Of 9 films that contain aluminium, I want the one whose ionisation energy is 6.1 eV, within 0.1 eV. Calculations with PBE in SIESTA are done for one candidate at a time. Structural relaxation was done beforehand with r2SCAN.

The band gap of each candidate is known from earlier calculations and is listed below.

```
candidate,crystal structure,film,band gap (eV)
LaScAl2O6(100),Imm2,8.0 Å,3.059
AlIn2SbAs2(010),Imm2,8.6 Å,0.815
AlGa2Sb2As(11-20),P3m1,8.5 Å,0.881
Al2AsP(110),Pmn2_1,10.2 Å,1.735
AlInP2(11-20),R3m,9.9 Å,1.105
AlBN2(010),Cm,4.0 Å,1.046
ScAlO3(11-20),R3c,7.6 Å,3.712
AlGaO3(010),Cc,11.2 Å,3.103
AlGaIn4As6(010),Cm,6.3 Å,0.562
```

The choice is guided by earlier results for films that contain aluminium. In these, crystals with a larger band gap mostly also have a higher ionisation energy. The first candidate is AlInP2(11-20), and its ionisation energy comes out as 5.3 eV. The result is below the target. I turn to a crystal with a larger band gap, Al2AsP(110) (1.735 eV), which gives 5.3 eV. That is too low, so the next candidate should have a larger band gap: LaScAl2O6(100), with 3.059 eV. It gives 6.1 eV. This is the crystal that was looked for, so the search ends here.